Which biaxial strain in the (010) plane gives TiO2 (P2_1/c) the wanted band gap

The target was a band gap of 3.28 eV for TiO2 (P2_1/c), within 0.01 eV, reached by varying the biaxial strain in the (010) plane. The calculations used HSE03 in VASP. The calculations used structures relaxed beforehand with PBEsol. Runs were possible only at -1.5, -1, -0.5 and 0 %.

Run 1 was made at -1 % and gave 3.33 eV. One run above the target left the direction open, so the next was made at -0.5 %. It gave 3.36 eV. The last two results, joined by a straight line, pointed to about -1.83 %. The nearest setting was -1.5 %, which gave 3.28 eV. This was close enough to 3.28 eV to end the search. In total it took three runs.